## Target Debye temperature for LiI (rock salt): search over pressure

The aim is to find the pressure at which the Debye temperature of LiI (rock salt) reaches 215.50 K, within 4.00 K. This is determined by calculations with PBE in Quantum ESPRESSO. Runs can be performed at 0, 1.5, 3 and 6 GPa, and at no other setting.

Starting at 0 GPa, the calculation returns 191.53 K. The first run used the extreme setting at one end of the available range, and its value was already too low. Only settings on one side of it could therefore raise the value, and the next run used 1.5 GPa, which gave 214.94 K. This is within the tolerance, and the search was stopped after two runs.